### A target minimum direct gap among crystals that contain chlorine

Which of 11 crystals that contain chlorine has a minimum direct gap of 1.9 eV, within 0.1 eV? Candidates are calculated one at a time with PBE in Quantum ESPRESSO 7.5. From earlier runs, the formation energy of each candidate is as follows.

| candidate | formation energy (eV/atom) |
|---|---|
| Cs2AgSbCl6 (Fm-3m) | -1.337 |
| Cs3BrCl2 (P-6m2) | -1.946 |
| BaBrCl (P4/nmm) | -2.465 |
| LaCuAsCl (R3m) | -0.880 |
| Li4BrCl3 (R-3m) | -1.793 |
| Sr2NCl (R-3m) | -1.464 |
| Cs3BrCl2 (Immm) | -1.971 |
| Li6CdCl8 (Fm-3m) | -1.695 |
| CsPbICl2 (P4/mmm) | -1.416 |
| SrMgCl4 (P4/mmm) | -2.025 |
| BaNa4S2Cl2 (P4/mmm) | -1.482 |

Among crystals that contain chlorine, a higher formation energy has mostly gone with a smaller minimum direct gap in earlier results, so the choice is made with that in mind. For Li6CdCl8, the first candidate, the calculated minimum direct gap is 4.2 eV. With the value too high, LaCuAsCl comes next for its higher formation energy of -0.880 eV/atom, and it gives 1.9 eV. Close enough to 1.9 eV. This crystal is the one, found after two runs.